# The maximum zone-centre phonon frequency without LO shift of ScAl2GaO6 (R3) as a function of biaxial strain in the (0001) plane: work so far

Using PBE in VASP, we search for the biaxial strain in the (0001) plane that brings the maximum zone-centre phonon frequency without LO shift of ScAl2GaO6 (R3) to 626 cm⁻¹, accepting any result within 4 cm⁻¹. Only the settings 0, +1.5, +3 and +4.5 % are available for runs.

The search begins at 0 %, with a result of 675 cm⁻¹.

The first run already used the setting at the end of the range, and its value came out too high. Only settings on one side remain, so the next run used +3 %, which gave 637 cm⁻¹.

Taking a straight line through the last two runs, we expect the target near +3.9 %. The run at +4.5 %, the nearest setting available, gives 618 cm⁻¹.

We stopped here with no setting inside the tolerance. The results for +3 % and +4.5 %, two neighbouring settings, lie on either side of 626 cm⁻¹. The closest is +4.5 % with 618 cm⁻¹, and a straight line between the two points reaches the target near +3.9 %.